## A target band gap among crystals of three elements

The aim is to find, among 9 crystals of three elements, a crystal whose band gap is 3.542 eV within 0.100 eV. Each candidate is calculated in turn with PBE0@PBE in GPAW. The calculations start from structures already relaxed with PBEsol.

Each candidate comes with a known mean atomic mass:

```
candidate                  mean atomic mass (u)
Mg3CdSe4 (P-43m)                             63
MgCdSe2 (R-3m)                               74
NaHO (Pbcm)                                  13
KNbO3 (cubic perovskite)                     36
CsCaF3 (cubic perovskite)                    46
CdPO3 (R3)                                   38
GaAlP2 (Pmc2_1)                              40
KNa3H4 (Pm-3m)                               14
Sr4TeSe3 (Pm-3m)                             89
```

Among crystals of three elements, a higher mean atomic mass mostly goes with a smaller band gap, according to earlier results. The choice of candidate follows this. Calculated first, CsCaF3 gives a band gap of 10.165 eV. Since the value is too high, Sr4TeSe3 follows, with its higher mean atomic mass of 89 u. The result is 3.556 eV. It is therefore the crystal that was sought, and no further candidates need checking.